**Matching a desired ionisation energy within a set of single layers**

The task is to pick, from 9 single layers, a crystal with an ionisation energy of 5.1 eV within 0.1 eV. We calculate the ionisation energy with PBEsol in VASP, one candidate at a time.

We begin from the band gap of each candidate, known from earlier calculations and shown in the table below.

| candidate | band gap (eV) |
|---|---|
| SnBi2Te4 | 0.70 |
| Al6Se5S | 1.98 |
| SnSiO3 | 3.72 |
| ZrHfSnS6 | 1.02 |
| SbPO4 | 4.40 |
| Si3C5 | 1.40 |
| Al2PBr | 0.46 |
| Pb4Se3S | 1.19 |
| KI | 4.11 |

Earlier results help here. Among single layers, those whose band gap is larger mostly have an ionisation energy that is higher, and this guides the choice. We begin with KI, which gives 5.8 eV. The result is too high. Following the rule of thumb, we pick Al6Se5S, which has a smaller band gap of 1.98 eV, and obtain 5.9 eV. Against expectation, Al6Se5S moved away from the target, a reminder that the band gap is only a rough guide. Since the result is too high, we move to SnBi2Te4, whose band gap of 0.70 eV is smaller. Its result is 5.1 eV. This is the crystal we wanted, and the search ended after three runs.